To pin down the biaxial strain in the (110) plane at which Cs3TaO8 (I-42m) had a minimum direct gap of 3.18 eV, within 0.01 eV, a series of PBEsol runs was made in VASP. Before these calculations, the crystal structures had been relaxed with r2SCAN. Only a fixed set of settings was available for the simulations: -1.5, 0, +1.5 and +3 %.

The initial run was made at 0 % and gave 3.22 eV.
The value was above the target, but one run gave no direction, so the next was made at -1.5 %, giving 3.26 eV.
According to a linear estimate from the last two points, the target lay at about +1.5 %. The run at +1.5 %, the nearest setting, gave 3.18 eV.
This matched 3.18 eV closely enough, and the search was complete.